### Screening films with (010) faces by ionisation energy

Among 8 films with (010) faces, we seek one with an ionisation energy of 5.449 eV, allowing a deviation of 0.050 eV. Each candidate is calculated separately with SCAN, using GPAW 26.7.0. The crystal structures used here had already been relaxed with PBE before these calculations were run. Earlier calculations give the band gap of each candidate, and these values are listed in the following table.

```
candidate        crystal structure    film  band gap (eV)
GaIn2SbAs2(010)               Imm2   6.5 Å          0.435
AlGa4P5(010)                  Imm2   9.7 Å          1.272
Ga3AlAs4(010)                   Cm  10.2 Å          1.526
Al2GaAs2P(010)                Imm2  18.0 Å          1.318
Ga3Sb2P(010)                  Imm2  12.7 Å          0.352
Ga3AsP2(010)                  Imm2  17.8 Å          1.198
Al3GaAs3P(010)                  Cm   4.0 Å          2.192
YF3(010)                      Pnma  10.4 Å          7.884
```

Since earlier results for films with (010) faces show that those with a larger band gap mostly also have a higher ionisation energy, the band gap served as a guide in choosing the next candidate.

For Ga3Sb2P(010), the first crystal tried, the result is 4.684 eV.

The result is too low. A crystal with a larger band gap is chosen next, namely Ga3AlAs4(010), with 1.526 eV, and the calculation gives 5.418 eV.

This crystal is therefore the one the search was looking for, found after two runs.